**Which of the films with (010) faces has the wanted ionisation energy**

We search 10 films with (010) faces for one with an ionisation energy of 6.17 eV, within 0.06 eV. Each candidate is calculated separately with SCAN in VASP. Geometries were taken from an earlier relaxation with r2SCAN. Here is the band gap of each candidate, taken from earlier calculations.

| candidate | crystal structure | film | band gap (eV) |
|---|---|---|---|
| AlIn2As2P(010) | Imm2 | 18.7 Å | 1.19 |
| Ag2SO4(010) | Fddd | 14.2 Å | 1.59 |
| TiO2(010) | Pbca | 4.6 Å | 3.78 |
| Al6SbAs3P2(010) | Cm | 12.1 Å | 1.70 |
| LiGaO2(010) | Pna2_1 | 9.6 Å | 3.26 |
| Al3InN4(010) | Cm | 8.0 Å | 1.90 |
| Sn2Pb3S5(010) | C2/m | 11.7 Å | 1.44 |
| InAgS2(010) | Pna2_1 | 12.3 Å | 1.40 |
| LiInSe2(010) | Pna2_1 | 12.6 Å | 2.24 |
| Ta2O5(010) | Cmmm | 19.7 Å | 1.32 |

Earlier results for films with (010) faces show that a larger band gap mostly goes with a higher ionisation energy. This guides the choice.

For Al3InN4(010), the first candidate, the ionisation energy is 5.57 eV. Since the result is too low, the next candidate has a larger band gap: LiGaO2(010), at 3.26 eV, giving 6.77 eV. Too high. Next is LiInSe2(010), whose band gap is smaller, at 2.24 eV. The result is 6.31 eV. No crystal was found. The wanted band gap should fall between 1.90 eV and 2.24 eV, going by the results and the rule behind the search. None of the remaining candidates falls there. LiInSe2(010) came closest, with 6.31 eV. The target was 6.17 eV.